Matching a target formation energy within crystals that contain tellurium

The question is which of 9 crystals that contain tellurium has a formation energy of −0.181 eV/atom, within 0.020 eV/atom. The formation energy is calculated with LDA in VASP, one candidate at a time. The mean atomic mass is available for all candidates. The table shows it.

| candidate | structure | mean atomic mass (u) |
|---|---|---|
| Zn5CdTe2Se3S | Cm | 80.29 |
| CdTe | zinc blende | 120.00 |
| ScGe2SbTe5 | P3m1 | 105.55 |
| KCuTe | P4/nmm | 76.75 |
| Ca2Sn2Te3Se3 | Cm | 93.73 |
| MgZn2Te3 | Imm2 | 89.64 |
| HgTe | P6_3/mmc | 164.09 |
| Zn4TeSe3 | Cm | 78.25 |
| MgZn4Te5 | I-4m2 | 92.38 |

Among crystals that contain tellurium, a higher mean atomic mass mostly goes with a higher formation energy. Earlier results show this. The search uses it as a guide.

First, Ca2Sn2Te3Se3 is tried. Its formation energy is −0.765 eV/atom.

Since the value is too low, HgTe follows. Its mean atomic mass of 164.09 u is higher. The calculation gives 0.014 eV/atom.

The value lies above the target. So the next candidate should have a lower mean atomic mass. CdTe is chosen, at 120.00 u. Its result is −0.359 eV/atom.

Outcome: no crystal found. Range expected for the mean atomic mass: 120.00 u to 164.09 u. This range follows from the results so far and the search rule. No untried candidate lies within it. Closest result: −0.359 eV/atom, obtained for CdTe. Runs made in total: three runs.